### A search over biaxial strain in the (10-10) plane for a target mean nearest-neighbour distance of NbMo2N3 (P-6m2)

We want to find the biaxial strain in the (10-10) plane at which the mean nearest-neighbour distance of NbMo2N3 (P-6m2) reaches 2.164 Å, within 0.001 Å. To answer this, we run calculations with PBEsol in VASP 6.6.1. We can only run the calculations at -1, -0.5, 0, +0.5 and +1 %.

At 0 %, our first run yields 2.174 Å. The current value is too high, and stretching a crystal usually moves its atoms apart. The next setting is therefore -0.5 %. It returns 2.169 Å. From a linear estimate based on the last two runs, we expect the target near -1.00 %. We run at -1 %, the closest available setting, and obtain 2.163 Å. Since the value is within the tolerance, the search ends.